Calculations with PET-OMat-S in UPET 0.3.1 are used to find at which share of Pd replaced by Ir the density of NiPdSi (P-62m) comes to 9.809 g/cm³, within 0.200 g/cm³. Runs could be performed at 0, 33.3, 66.7 and 100 % and at no other settings.

At 0 %, the first run yields 8.399 g/cm³. With the first run placed at the extreme end of the range and its result too low, the search could only move in one direction. 66.7 % was therefore tried next, giving 11.065 g/cm³. By a linear estimate from the last two runs, the target lies at about 35 %. At 33.3 %, the nearest setting available, the value is 9.704 g/cm³. That result is within the tolerance, and no further runs were needed.

The runs described above are collected in the table below, in the order in which they were carried out.

| share replaced (%) | density (g/cm³) |
|---|---|
| 0 | 8.399 |
| 66.7 | 11.065 |
| 33.3 | 9.704 |